Locating a target band gap within a set of crystals that contain oxygen

The aim was to identify, among 12 crystals that contain oxygen, a crystal whose band gap is 4.28 eV to within 0.10 eV, with each candidate calculated in turn by revPBE in the unnamed plane-wave code.

The previously known mean atomic masses of the candidates are collected in the following table.

\begin{tabular}{lrr}
\hline
candidate & structure & mean atomic mass (u) \\
\hline
CdAl2O4 & spinel & 33 \\
BaZrO3 & cubic perovskite & 55 \\
MgAl2O4 & spinel & 20 \\
K2O & antifluorite & 31 \\
LaAlO3 & cubic perovskite & 43 \\
MgO2H2 & P-3m1 & 12 \\
SiO2 & P4\_12\_12 & 20 \\
ZnO & wurtzite & 41 \\
PbZrO3 & cubic perovskite & 69 \\
Li2O & antifluorite & 10 \\
CeO2 & fluorite & 57 \\
Ga2O3 & corundum & 37 \\
\hline
\end{tabular}

The choice among the candidates is guided by earlier results for crystals that contain oxygen, in which a higher mean atomic mass mostly came with a smaller band gap. The first candidate is ZnO, with a calculated band gap of 0.80 eV. The value lies below the target, and the next candidate, Li2O, has a lower mean atomic mass of 10 u. It yields 5.01 eV. On a linear estimate from the two most recent results, the target corresponds to a mean atomic mass near 15 u. The closest remaining candidate is MgO2H2, at 12 u. Its result is 3.59 eV. The search therefore concludes without finding a suitable crystal. According to the guiding rule and the values obtained so far, the mean atomic mass of the wanted crystal should lie between 10 u and 12 u, but every untried candidate lies outside this window. The nearest value, 3.59 eV, was found for MgO2H2.